**Picking one of the crystals of space group R3m by its effective electron mass**

Here we search among crystals. There are 9 crystals of space group R3m to choose from. We want an effective electron mass of 0.079 mₑ (within 0.010 mₑ). Each calculation uses ABINIT 10.8.3 with PBEsol and covers one candidate.

We already know the minimum direct gap of every candidate from earlier calculations. Here they are.

```
candidate    minimum direct gap (eV)
GaIn3P4                        0.481
GaInP2                         0.644
Ga5As4P                        0.608
Al2Ga3As2P3                    1.220
ScZnInO4                       1.794
CdZnS2                         1.252
LiAgCl2                        2.222
Al2AsP                         2.130
Al2Ga3N5                       2.287
```

We can use a trend seen in crystals of space group R3m. Those with a larger minimum direct gap mostly have a larger effective electron mass. We start with ScZnInO4. The result is 0.256 mₑ. Too high, so the next pick has a smaller minimum direct gap. That is GaInP2, at 0.644 eV, and it comes out at 0.078 mₑ. We have found the crystal we were looking for. The search is over.